The question was which of these 15 crystals of two elements has a density of 7.2 g/cm³, give or take 0.5 g/cm³. I ran the candidates one by one with vdW-DF-cx in SIESTA 5.4.2.

Here are the candidates with their known mean atomic masses:

| candidate | mean atomic mass (u) |
|---|---|
| TaP (I4_1md) | 105.96 |
| CaAl2 (P6/mmm) | 31.35 |
| NbN (WC type) | 53.46 |
| TaN (rock salt) | 97.48 |
| Bi2Te (P-3m1) | 181.85 |
| PtGe (zinc blende) | 133.86 |
| PtGe (Pnma) | 133.86 |
| SrS (rock salt) | 59.84 |
| SnS2 (R-3m) | 60.94 |
| Sb2S3 (R-3m) | 67.94 |
| SiO2 (P6_222) | 20.03 |
| Te2Se (C2) | 111.39 |
| Cu2Ir (P-3m1) | 106.44 |
| GaSb (wurtzite) | 95.74 |
| Zr2Ni (I4/mcm) | 80.38 |

The choice follows a trend seen for crystals of two elements: where the mean atomic mass is higher, the density is mostly higher too.

First up was PtGe (zinc blende). The result was 10.2 g/cm³. The result was above the target. So I went to a lower mean atomic mass and chose TaP (105.96 u). That gave 11.2 g/cm³. The rule of thumb failed for TaP. Its result moved away from the target, so mean atomic mass doesn't decide everything. The search went on. To bring the value down, Sb2S3 is calculated (mean atomic mass 67.94 u, lower): 4.7 g/cm³. From the last two results, a linear estimate suggests a mean atomic mass of about 82.56 u. So I ran Zr2Ni, whose mean atomic mass of 80.38 u is closest. That gave 7.5 g/cm³. That matches 7.2 g/cm³ within the tolerance. This is the one. It took four runs.